We want the pressure that brings the mean nearest-neighbour distance of SiC (zinc blende) to 1.866 Å, with a tolerance of 0.003 Å. To find it, we run calculations with PET-MAD-S 1.6 in UPET at several settings. Keep in mind that results can be obtained for 0, 5, 10 and 15 GPa only, so those are the settings we can check.

The first run, at 5 GPa, gives 1.872 Å.

The value so far is too high. Since pressure usually brings the atoms closer together, the next setting should be 10 GPa. It gives 1.859 Å.

Here the search runs out of settings. Between the neighbours 5 GPa and 10 GPa the result passes through 1.866 Å, but neither lands within the tolerance. We report 5 GPa as the closest, with 1.872 Å, and note that a straight line between the two results meets the target at about 7.3 GPa.